### Tuning the maximum zone-centre phonon frequency without LO shift of AlSb (wurtzite) by biaxial strain in the (10-10) plane

My aim in this section is to find the biaxial strain in the (10-10) plane at which AlSb (wurtzite) attains a maximum zone-centre phonon frequency without LO shift of 337.1 cm⁻¹, to within 0.6 cm⁻¹. The calculations were done with PET-MAD-S 1.6+D3(BJ), using UPET 0.3.1. The available data are limited to the settings -2.25, -1.5, -0.75 and 0 %.

A first calculation at -1.5 % yields 338.2 cm⁻¹. That is too high, but from one point alone I cannot tell which direction lowers it. I therefore tried 0 % and obtained 332.3 cm⁻¹. The target thus lies between the results at -1.5 % and 0 %, so I tried -0.75 %, which lies between them. It gives 335.1 cm⁻¹. The search ends without a setting that satisfies the tolerance. I find the target of 337.1 cm⁻¹ enclosed by the results of the neighbouring settings -1.5 % and -0.75 %, yet both miss it by too much. The closest result is 338.2 cm⁻¹, for -1.5 %. Interpolating linearly between the two, I estimate that the target would be reached at about -1.23 %.